### The mean nearest-neighbour distance of Ga2InSbAs2 (P3m1) as a function of strain along [1-100] under uniaxial stress

For Ga2InSbAs2 (P3m1), which strain along [1-100] under uniaxial stress brings the mean nearest-neighbour distance to 2.5864 Å, give or take 0.0004 Å? We find out by running MACE-MPA-0 in MACE. Calculations can be done at -2.4, -1.2, 0, +1.2 and +2.4 % and at no other settings.

The first run, at −1.2 %, gives 2.5816 Å. The current value is too low. From physics, stretching a crystal usually moves its atoms apart, so the search moves on to +1.2 %. The result is 2.5877 Å.

Between −1.2 % and +1.2 % lies the answer, so we go to 0 % next. The result is 2.5866 Å. That meets the target, so we stop after three runs. For exactly 2.5864 Å, interpolation between the runs gives about −0.05 %.